Matching a wanted maximum gap near the Fermi level among aluminium-doped crystals

To find a maximum gap near the Fermi level of 1.554 eV, within 0.200 eV, among 12 aluminium-doped crystals, we calculate the maximum gap near the Fermi level of single candidates in turn, with PBEsol in the unnamed plane-wave code.

We start from values of distance to the site's neighbours that were already calculated for every candidate:

```
candidate  crystal structure                                                                 defect  mean distance to neighbours (Å)
SiO2                  P6_322                                             Al-doped, cell of 36 atoms                           1.7366
Ga2SeS2               I4_1md                                             Al-doped, cell of 30 atoms                           2.3098
ScGa2InO6                 R3                                             Al-doped, cell of 40 atoms                           1.9770
SiGe4                   R-3m                                             Al-doped, cell of 70 atoms                           2.4564
CaZnC2O6                 R-3                                             Al-doped, cell of 40 atoms                           1.7688
ZnCdTe2                   Cm                                             Al-doped, cell of 32 atoms                           2.6678
ScN              zinc blende                                             Al-doped, cell of 32 atoms                           1.9469
CdSbS2Br                C2/m                                             Al-doped, cell of 30 atoms                           2.4934
ScZnInO4                 R3m                                             Al-doped, cell of 28 atoms                           2.0184
MgPbTeSe                 R3m                                             Al-doped, cell of 28 atoms                           2.9056
YGaO3                   Pnma                                             Al-doped, cell of 40 atoms                           1.9305
SiC                 wurtzite  Al-doped, −0.75% biaxial strain in the (0001) plane, cell of 36 atoms                           1.9710
```

Among aluminium-doped crystals, a larger distance to the site's neighbours has mostly gone together with a smaller maximum gap near the Fermi level in earlier results, and this guides our choice.

First we calculate Al-doped YGaO3 and find 4.200 eV. This is too high, so we turn to a crystal with a larger distance to the site's neighbours: Al-doped CdSbS2Br, whose distance to the site's neighbours is 2.4934 Å. It gives 1.509 eV. This value is within the tolerance, so this crystal is the one we wanted.